### Screening crystals that contain hydrogen for a chosen Debye temperature

Here 12 crystals that contain hydrogen are screened for a Debye temperature of 380 K, with a tolerance of 20 K, by calculating one candidate after the other with PET-MAD-S 1.6 in UPET 0.3.1. For each candidate, the volume per atom is known from previous calculations and is shown below.

| candidate | structure | volume per atom (Å³) |
|---|---|---|
| AgHF2 | R-3m | 13.846 |
| Li4PH | I4_1/a | 14.607 |
| LaH2 | fluorite | 15.216 |
| HfTiV4H8 | I-4 | 7.676 |
| Sr4H3F5 | P-43m | 16.170 |
| ZrHfH4 | R-3m | 8.997 |
| SrAl3Ge3Pb2H3 | R3 | 19.904 |
| Rb4HCl3 | P4/mmm | 34.750 |
| CsRbH2 | R-3m | 29.294 |
| InH2F | P4/mmm | 15.030 |
| LiH | rock salt | 8.010 |
| Rb3NaH4 | C2 | 23.310 |

Since earlier results for crystals that contain hydrogen show that a larger volume per atom mostly comes with a lower Debye temperature, that relation is used to decide which candidate to try.

For the first candidate, Li4PH, the calculated Debye temperature is 596 K. The result is too high, so a crystal whose volume per atom is larger comes next. That is SrAl3Ge3Pb2H3 (19.904 Å³), which gives 260 K. Drawing a straight line through the two most recent results suggests a volume per atom near 18.012 Å³, so the next candidate is Sr4H3F5, with 16.170 Å³, which yields 387 K. That matches the target of 380 K, and the search ends after three runs.